Among 10 crystals that contain niobium, the aim is one with a formation energy of -0.2138 eV/atom, within 0.0400 eV/atom. Candidates are calculated one after another with PBE in VASP.

For each candidate, the volume per atom is known from previous calculations:

```
candidate        volume per atom (Å³)
YNbCd2O6 (Cc)                  15.363
TaNb2Sb (Ama2)                 18.544
TiNbN2 (P-3m1)                 10.430
TaNbN2 (Pmmn)                  10.804
NbN (P-62m)                    11.537
TaNb2VC2 (Cm)                  13.372
ZrTi2NbSi8 (Pm)                15.139
Ta3Nb3P2N4 (P1)                12.749
TaNbSb2 (C2)                   21.408
NbAlSiC (R3m)                  13.377
```

Among crystals that contain niobium, a larger volume per atom has mostly gone with a higher formation energy in earlier results. That guided the choice here.

The first candidate is TaNb2VC2, with a formation energy of -0.5327 eV/atom. Since the value is too low, the next choice is ZrTi2NbSi8, whose volume per atom is larger at 15.139 Å³. The result is -0.5387 eV/atom. Contrary to expectation from volume per atom, the result for ZrTi2NbSi8 lies further from the target. The search continues with another candidate. Since the value is too low, the next choice is YNbCd2O6, whose volume per atom is larger at 15.363 Å³. The result is -2.2134 eV/atom. Against the rule of thumb, YNbCd2O6 moved the value away from the target. The volume per atom evidently does not decide alone. I continued from there. Since the value is too low, the next choice is TaNbSb2, whose volume per atom is larger at 21.408 Å³. The result is -0.0557 eV/atom. Above the target. TaNb2Sb has a smaller volume per atom, 18.544 Å³, and gives -0.2249 eV/atom. This crystal is the one being sought, so the search ends after five runs.